Target: a bulk modulus of 121.5 GPa, within 8.0 GPa, among 12 crystals of space group P2/m. Candidates are computed one by one using PET-OMat-S in UPET.

The table lists the volume per atom of each candidate, taken from earlier calculations.

| candidate | volume per atom (Å³) |
|---|---|
| Ti4HCl | 14.33 |
| Li2HfNiS4 | 17.11 |
| MnFe7 | 11.27 |
| CrCoSb4 | 21.35 |
| RbMg4ScAs4 | 24.26 |
| HfTi2VN4 | 10.01 |
| NiIrRu2Si8 | 14.93 |
| Ti4Si3Ge | 15.11 |
| Fe7Co5Ni2 | 11.46 |
| Fe3Cu4Pd3Pt2 | 13.64 |
| HfTiNbVN4 | 10.44 |
| CaLuScTe2Se2 | 29.71 |

Earlier results show that, for crystals of space group P2/m, the bulk modulus is mostly lower when the volume per atom is larger. This guides which candidate comes next. We start with MnFe7, which gives 151.6 GPa. Above the target, hence Fe3Cu4Pd3Pt2 next, whose volume per atom of 13.64 Å³ is larger. Result: 154.7 GPa. Contrary to the rule of thumb, Fe3Cu4Pd3Pt2 moved the result away from the target. The volume per atom alone does not decide, and the search continues. Since the value is too high, we pick Li2HfNiS4 with its larger volume per atom (17.11 Å³) and obtain 51.3 GPa. The last two results, joined by a straight line, suggest a volume per atom of roughly 14.75 Å³. The remaining candidate nearest to it, NiIrRu2Si8 at 14.93 Å³, yields 162.1 GPa. By a straight line through the last two results, the target lies at a volume per atom of about 15.73 Å³. The closest remaining crystal, Ti4Si3Ge (15.11 Å³), gives 122.1 GPa. The result is within tolerance, so this is the crystal sought, and the search ends after five runs.